TaMo3Se8 (P-6m2): adjusting the biaxial strain in the (0001) plane to reach a set volume per atom

For TaMo3Se8 (P-6m2), we look for the biaxial strain in the (0001) plane at which the volume per atom comes to 19.80 Å³, allowing a deviation of 0.06 Å³. Each run uses GFN1-xTB in tblite. Calculations are available only at the following settings: -1.6, -0.8, 0, +0.8 and +1.6 %.

To start, we try +1.6 %, which gives 20.39 Å³. Recall that stretching a crystal usually gives it more volume. The value so far being too high, the next run takes +0.8 %, and the result is 20.10 Å³.

Drawing a straight line through the last two points gives an estimate of about −0.03 %. We run the nearest setting, 0 %, and get 19.82 Å³. That value lies close enough to the target of 19.80 Å³, and the search stops after three runs.

The table below lists every run described above, in the order in which it was made.

```json
[
  {"strain (%)": 1.6, "volume per atom (Å³)": 20.39},
  {"strain (%)": 0.8, "volume per atom (Å³)": 20.10},
  {"strain (%)": 0, "volume per atom (Å³)": 19.82}
]
```